Which of 13 sheets that contain sulfur has an electron affinity of 5.01 eV, within 0.06 eV? The electron affinity is calculated with LDA in VASP, one candidate at a time. A separate relaxation with PBE+D3(BJ) gave the crystal structures used here. Earlier calculations give the band gap of each candidate. The table lists these values.

```
candidate                  form  band gap (eV)
Bi2Se2S                3 layers           0.32
PtSnSe2S2              2 layers           0.68
Sn3Se2S4               2 layers           1.05
ZrSn2S6                2 layers           0.75
GaInS2                 2 layers           1.38
Bi2Te2S                2 layers           0.49
PtSnS4             single layer           1.11
Hf2TiSnS8          single layer           0.54
ZrHf2Se3S3             2 layers           0.46
WSeS                   4 layers           0.73
Sb2S3                  3 layers           1.08
InS         parallel, S over In           1.21
WS2                single layer           1.92
```

The choice follows a trend seen in earlier results for sheets that contain sulfur. Those with a larger band gap mostly have a smaller electron affinity. For PtSnSe2S2, the first candidate, the electron affinity is 5.23 eV. Too high. The next candidate should have a larger band gap. ZrSn2S6, at 0.75 eV, gives 5.96 eV. The result for ZrSn2S6 moved away from the target. This goes against the rule of thumb. So the band gap is not all that counts. The search goes on. Since the result is too high, InS comes next. Its band gap of 1.21 eV is larger. The calculation gives 5.05 eV. This meets the target of 5.01 eV, so the search ends here.